### Determination of the biaxial strain in the (010) plane that sets the mean nearest-neighbour distance of CaZn3O4 (Amm2)

Question: at which biaxial strain in the (010) plane does the mean nearest-neighbour distance of CaZn3O4 (Amm2) reach 2.0093 Å, within 0.0020 Å? Calculations with MACE-MPA-0+D3(BJ) in MACE 0.3.16 are used to answer it. The available settings are restricted to -2, -1, 0, +1 and +2 %.

Run 1 is made at 0 %. Result: 2.0004 Å. So far the result is too low. It is known that stretching a crystal usually moves its atoms apart. The next setting is therefore +1 %, and it yields 2.0081 Å. With this result inside the tolerance of the target, the search is complete.